# Search over share of In replaced by Al for a target formation energy in GaIn3Sb2As2 (Pmm2)

We want to know the share of In replaced by Al at which GaIn3Sb2As2 (Pmm2) has a formation energy of -0.22 eV/atom, to within 0.01 eV/atom. The runs below were done with PBEsol in VASP 6.6.1. Calculations are available only at the following settings: 0, 33.3, 66.7 and 100 %.

At 0 %, the first run gives -0.12 eV/atom. With the first run at the edge of the range and its value too high, there is just one direction left. We continue with 33.3 % and obtain -0.15 eV/atom. The step helped but did not reach the target, so we continue in the same direction to 100 %. The result is -0.22 eV/atom. Since this is within the tolerance, the search is complete.